### Finding the share of N replaced by As that gives ScAlIn4N6 (P3m1) a wanted density

Here we search for the share of N replaced by As that gives ScAlIn4N6 (P3m1) a density of 5.285 g/cm³, within 0.050 g/cm³, using PET-MAD-S 1.6 in UPET. Keep in mind that runs can be done at 0, 33.3, 66.7, 83.3 and 100 % and nowhere in between.

At 33.3 %, the first result is 5.657 g/cm³. The value is too high. With only one run we cannot yet tell which direction lowers it, so a second run follows at 66.7 %: 5.251 g/cm³. 5.251 g/cm³ at 66.7 % meets the target. In total we needed two runs.